Using Quantum ESPRESSO 7.5 with AM05, we calculate the mean nearest-neighbour distance of 10 crystals of space group P3m1 that contain sulfur one at a time, until one reaches 2.5556 Å within 0.0200 Å. We already know the mean atomic mass of each crystal, and the table gives these values.

| candidate | mean atomic mass (u) |
|---|---|
| MgHgS2 | 72.25 |
| CdZnS2 | 60.48 |
| ZnBeS2 | 34.63 |
| Cd2HgSeS2 | 94.75 |
| Cd6TeS5 | 80.20 |
| Mg2Hg2SeS3 | 78.12 |
| MgZnS2 | 38.45 |
| Be3HgSeS3 | 50.35 |
| Zn6TeS5 | 56.68 |
| MgCdS2 | 50.21 |

The choice is guided by what earlier results show for crystals of space group P3m1 that contain sulfur. Within this group, a higher mean atomic mass mostly comes with a larger mean nearest-neighbour distance. Our starting candidate is MgCdS2. Its mean nearest-neighbour distance turns out to be 2.4783 Å. We are below the target, and a crystal with a higher mean atomic mass comes next: CdZnS2, at 60.48 u. Its result is 2.3769 Å. This result for CdZnS2 lies further from the target, which the rule of thumb did not predict. So the mean atomic mass is only part of the picture, and we carry on. Since the value is too low, the next candidate should have a higher mean atomic mass. We take Mg2Hg2SeS3, with 78.12 u, which gives 2.5134 Å. From a linear estimate based on the last two runs, the target should lie at a mean atomic mass near 83.57 u. The closest candidate left is Cd6TeS5, with 80.20 u. Its result is 2.5492 Å. This is close enough to the target, so we have found the crystal in question.